Which of 10 crystals that contain lithium has a band gap of 6.5 eV, within 0.2 eV? We calculate the band gap one candidate at a time with r2SCAN in VASP. Previous calculations provide the following values of mean nearest-neighbour distance for the candidates:

\begin{tabular}{lrr}
\hline
candidate & structure & mean nearest-neighbour distance (Å) \\
\hline
LiInGe & half-Heusler & 2.737 \\
LiAlO2 & P6\_3/mmc & 1.798 \\
LiCu3O2 & Pn-3m & 2.171 \\
BaLi2O2 & I4\_1/amd & 1.978 \\
Li2TaNbO6 & Fm-3m & 2.128 \\
LiAsF6 & R-3 & 1.776 \\
Li2AgBi & Heusler & 2.899 \\
CsLiZnF4 & P4/mmm & 2.164 \\
SrLi2Si2 & I4/mmm & 2.668 \\
LiIn & CsCl type & 2.929 \\
\hline
\end{tabular}

Guided by earlier results for crystals that contain lithium, in which the band gap is mostly smaller where the mean nearest-neighbour distance is larger, the search proceeds accordingly.

First, BaLi2O2 is calculated, yielding 3.4 eV. This is too low, so a crystal with a smaller mean nearest-neighbour distance follows: LiAsF6, with 1.776 Å. It gives 6.5 eV. This crystal meets the target of 6.5 eV within the tolerance, so the search stops here.